This search seeks the biaxial strain in the (0001) plane for which the mean nearest-neighbour distance of K4NaCl5 (R-3m) equals 3.118 Å within 0.002 Å. All runs are PBE calculations in VASP. Only the settings -1.2, 0, +1.2 and +2.4 % are available for calculation.

Run 1 is at 0 % and gives 3.104 Å.

The last result was too low. The relevant physical fact is that stretching a crystal usually moves its atoms apart. Accordingly, +2.4 % was chosen next. This run gave 3.133 Å.

A straight line through the last two runs reaches the target at about +1.2 %. The nearest available setting is +1.2 %, which gives 3.119 Å.

This result matches the target of 3.118 Å within the tolerance. The search ends here, after three runs.